## Finding the thickness of a film with (010) faces that gives AgBi2S3Br (P2_1/m) a chosen mean nearest-neighbour distance

For AgBi2S3Br (P2_1/m), we search for the thickness of a film with (010) faces that brings the mean nearest-neighbour distance to 2.5733 Å, accepting any result within 0.0040 Å. All runs use PBEsol in GPAW. Runs are available at 4, 6, 8 and 10 Å and at no other settings.

The search opens with a run at 6 Å, which gives 2.5456 Å. The value lies below the target. One point does not show the direction of change, so we try 10 Å next and get 2.5752 Å. That is within the tolerance, and the search stops here, after two runs in total.